Which of 9 crystals that contain antimony has an effective hole mass of 0.4 mₑ, within 0.1 mₑ? To answer this, we calculate the effective hole mass with PBEsol in SIESTA 5.4.2, one candidate at a time.

Earlier calculations already give the band gap of each candidate, as listed in the table below.

\begin{tabular}{lrr}
\hline
candidate & structure & band gap (eV) \\
\hline
ScSbO4 & Cmmm & 1.1 \\
LaAl2SbO6 & R3 & 2.9 \\
Cs2AgSbBr6 & Fm-3m & 0.7 \\
Na6SbAsO8 & P23 & 2.5 \\
RbLi2Sb & Heusler & 1.1 \\
Ta2SbAsO8 & P1 & 2.4 \\
Li16Sb2N8O & R-3 & 2.4 \\
PbSbAsO6 & P-31c & 2.0 \\
Al3Ga2Sb4As & Cm & 0.6 \\
\hline
\end{tabular}

Since earlier results for crystals that contain antimony show that a larger band gap mostly goes with a larger effective hole mass, we can use the band gap to guide the choice.

Our first choice is Li16Sb2N8O, and its effective hole mass turns out to be 0.8 mₑ.

This is above the target. A smaller band gap should help. PbSbAsO6 has a band gap of 2.0 eV, and its result is 0.7 mₑ.

A straight line through the last two results puts the target at a band gap of about 0.8 eV. Of the remaining candidates, Cs2AgSbBr6 comes nearest, with 0.7 eV, and gives 0.3 mₑ.

For Cs2AgSbBr6 we obtain 0.3 mₑ, which meets the target. In total the search needed three runs.